The question was which biaxial strain in its plane gave CdBr2 (single layer) a maximum zone-centre phonon frequency without LO shift of 179.55 cm⁻¹, within 0.50 cm⁻¹. It was answered with calculations using r2SCAN in the unnamed code. Only the settings -0.75, 0, +0.75 and +1.5 % were available for the runs.

A first calculation was made at +1.5 %. The result was 173.51 cm⁻¹.

A value that was too low came from the first run, which had used the setting at the end of the range. The search therefore continued with 0 % on the only side left, and this run gave 179.88 cm⁻¹.

The result lay close enough to the target of 179.55 cm⁻¹, so the search stopped here.